Among 9 crystals that contain oxygen, we look for a crystal whose minimum direct gap equals 4.37 eV within 0.10 eV. Each candidate is calculated in turn with SCAN in GPAW 26.7.0. Before these calculations, the crystal structures are relaxed with PBEsol.

The table below lists the mean atomic mass of each candidate, which is known beforehand.

| candidate | mean atomic mass (u) |
|---|---|
| Ca2ZrTiO6 (P4/mmm) | 31.52 |
| HfSn2O6 (I4/mmm) | 56.88 |
| SiO2 (P3_221) | 20.03 |
| ZrHfO4 (R-3m) | 55.62 |
| SrBi2O6 (P-31m) | 66.84 |
| La2O3 (P-3m1) | 65.16 |
| YScO3 (P3m1) | 36.37 |
| GaInCu2O4 (P-3m1) | 46.95 |
| NbAlO4 (C2/m) | 30.65 |

The choice follows a trend from earlier results for crystals that contain oxygen: those with a higher mean atomic mass mostly show a smaller minimum direct gap.

1. The search begins with HfSn2O6, which yields 1.61 eV.
2. To bring the value up, we select Ca2ZrTiO6, whose mean atomic mass of 31.52 u is lower, and obtain 2.42 eV.
3. Being below the target, this points to a crystal with a lower mean atomic mass, and SiO2, at 20.03 u, yields 6.75 eV.
4. A linear estimate from the last two points suggests a mean atomic mass near 26.35 u. The closest remaining candidate is NbAlO4, at 30.65 u, giving 4.37 eV.

The result identifies this crystal as the one sought.